Using PBEsol in VASP 6.6.1, I looked for the strain along [001] under uniaxial stress at which the volume per atom of MgSiP2 (I-42d) equals 20.62 Å³ to within 0.01 Å³. Only the following settings could be computed: -1.6, -0.8, 0, +0.8 and +1.6 %.

At 0 %, the result is 20.71 Å³. So far the value was too high. It is well established that stretching a crystal usually gives it more volume, so the next setting to try was −1.6 %, and it gave 20.62 Å³. That result lies within the tolerance, so two runs were all it took.